# The thickness of a film with (11-20) faces at which Ti2CO (R-3m) reaches a chosen surface energy

The task was to determine the thickness of a film with (11-20) faces that brings the surface energy of Ti2CO (R-3m) to 2.819 J/m² within 0.008 J/m². I used MACE-MPA-0 in MACE for this. Please keep in mind that the runs are restricted to 4.5, 6, 7.5 and 9 Å.

A first run at 7.5 Å gave a value of 2.670 J/m². The result is too low, but a single run cannot indicate the direction. A second run at 4.5 Å gave 2.817 J/m². With this result the target is met within the tolerance, after two runs.